Tuning the isotopically pure lattice thermal conductivity at 300 K of Na2O (antifluorite) by pressure

We look for the pressure that brings the isotopically pure lattice thermal conductivity at 300 K of Na2O (antifluorite) to 24.04 W/(m K), to within 1.00 W/(m K), with PBEsol calculations run in Quantum ESPRESSO 7.5. The available settings are 0, 5, 10 and 15 GPa, and no others.

A first calculation at 0 GPa yields 7.97 W/(m K). The first run used an end setting of the range and its result was too low, so only settings on one side remain. The next is 5 GPa, which gives 14.09 W/(m K). A linear estimate based on the last two runs gives about 13.1 GPa. The closest setting available is 15 GPa, with 28.28 W/(m K). From a straight line through the last two points, the target lies at about 12.0 GPa. At 10 GPa, the nearest available setting, the run gives 20.98 W/(m K). No setting reaches the target 24.04 W/(m K) within the tolerance. The target lies between the results for the neighbouring settings 10 GPa and 15 GPa, and the closer one is 10 GPa with 20.98 W/(m K). Linear interpolation puts the target at about 12.1 GPa.

The following table gives every run described above, listed in the order of execution.

| pressure (GPa) | lattice thermal conductivity at 300 K, single isotopes (W/(m K)) |
|---|---|
| 0 | 7.97 |
| 5 | 14.09 |
| 15 | 28.28 |
| 10 | 20.98 |